Problem: among 14 crystals that contain germanium, find one with an elastic constant C12 within 6.0 GPa of 34.3 GPa. Method: PET-MAD-S 1.6, in UPET 0.3.1, calculating one candidate after another.

Earlier calculations give the volume per atom of each candidate, listed in the table below.

```
candidate    structure  volume per atom (Å³)
Ge11Pb            P3m1                 24.53
SiGe5N8            I-4                 10.93
Si3Ge2Sn3C4       P3m1                 16.33
Li6WGeS8         P-42m                 26.75
HfGeO4          I4_1/a                 10.31
HfAgGe          I4/mmm                 17.94
Ge2SnTe2Se        P3m1                 28.28
Hf2GeN4          I-42d                 12.56
Ge2Pb9C           P3m1                 34.36
Si4GeSn3           R3m                 25.59
GeSn2C           P-4m2                 21.76
Ti4PdPt3Ge4      P-43m                 17.47
Cd2SiGeN4         P3m1                 12.84
GePbP2           I-42d                 24.22
```

Since earlier results for crystals that contain germanium show the elastic constant C12 mostly falling as the volume per atom rises, we choose candidates with this in mind.

Our first choice is Ti4PdPt3Ge4, which gives 114.2 GPa. This is too high, so we turn to a crystal with a larger volume per atom: Li6WGeS8, with 26.75 Å³. It gives 2.8 GPa. Drawing a straight line through the last two points, we expect the target near a volume per atom of 24.13 Å³. The closest remaining candidate is GePbP2, at 24.22 Å³, which yields 56.0 GPa. A straight line through the last two results puts the target at a volume per atom of about 25.25 Å³. Of the remaining crystals, Si4GeSn3 comes nearest (25.59 Å³), and it gives 38.3 GPa. This crystal meets the requirement, and we stop here after four runs.